**Pressure needed for a chosen minimum direct gap in AlBiO3 (R3m)**

We look for the pressure at which AlBiO3 (R3m) has a minimum direct gap of 2.667 eV, within 0.009 eV. The runs use PBEsol in VASP 6.6.1. Calculations exist for 0, 2.5, 5 and 7.5 GPa and for no other settings.

First run: 5 GPa, giving 2.730 eV. The value is too high, but the direction is not yet known. A second run at 2.5 GPa gives 2.793 eV. A straight line through the last two points gives about 7.5 GPa. The nearest available setting is 7.5 GPa. It yields 2.671 eV. That is close enough to 2.667 eV. The search stops after three runs.